### Screening crystals that contain silicon by density

We look for a crystal among 8 crystals that contain silicon with a density of 4.60 g/cm³. A result within 0.20 g/cm³ counts. Each candidate is calculated on its own with PBE in the unnamed code. We already know the mean atomic mass for all candidates. The table shows these values.

```
candidate  structure  mean atomic mass (u)
GaSi            Pnma                 48.90
Ta2Si2O       P6/mmm                 86.81
SiCl5          P-6m2                 34.22
W3Si2         P4/mmm                121.54
Si3Ge2        P4/mmm                 45.90
NiSi2           Pnnm                 38.29
MgSi4O8        P-6m2                 20.36
La3Si2O         Cmmm                 81.48
```

I used a trend from earlier results for crystals that contain silicon. In these, a higher mean atomic mass mostly comes with a higher density.

We start with Ta2Si2O. The result is 7.78 g/cm³.

This is too high. So we pick a crystal with a lower mean atomic mass: GaSi, with 48.90 u. It gives 4.58 g/cm³.

That matches the target of 4.60 g/cm³ within the tolerance. The search ends with this crystal.